This search looks for the strain along [0001] under uniaxial stress that gives Si5Ge6Pb (P3m1) a volume per atom of 22.63 Å³, within 0.03 Å³. All runs use r2SCAN in GPAW 26.7.0. Runs can only be done at the following settings: -1.5, 0, +1.5 and +3 %.

The first result, at 0 %, is 22.85 Å³.

Running −1.5 % next gives 22.63 Å³. The choice of side comes from the fact that stretching a crystal usually gives it more volume, and the value before it was too high. This is close enough to the target of 22.63 Å³, which ends the search after two runs.